The question is which of 8 crystals of space group P4/nmm reaches a mean nearest-neighbour distance of 2.6734 Å to within 0.0200 Å. Candidates are calculated one after another with SevenNet-l3i5 in SevenNet. The candidates with their known mean atomic mass are as follows.

| candidate | mean atomic mass (u) |
|---|---|
| NaAgO | 49.0 |
| ZrTiC2 | 40.8 |
| Sc2TaNbRu4 | 96.0 |
| PbBrCl | 107.5 |
| MnAlGe | 51.5 |
| NiRhAs | 78.8 |
| AlGaFe2Co4 | 55.5 |
| NbCrC | 52.3 |

Among crystals of space group P4/nmm, earlier calculations indicate that a higher mean atomic mass usually goes with a larger mean nearest-neighbour distance, and the search is guided accordingly. NiRhAs is calculated first, giving a mean nearest-neighbour distance of 2.3961 Å. This is too low, so a crystal with a higher mean atomic mass is taken next: PbBrCl, with 107.5 u. It gives 3.1281 Å. On a linear estimate the target corresponds to a mean atomic mass of about 89.7 u. Among those left, Sc2TaNbRu4 lies closest with 96.0 u. Its result is 2.7462 Å. No crystal was found to meet the target of 2.6734 Å. According to the rule governing the search and the values obtained so far, the required mean atomic mass lies between 78.8 u and 96.0 u, and none of the untried candidates lies within that span. Closest recorded value: 2.7462 Å, for Sc2TaNbRu4.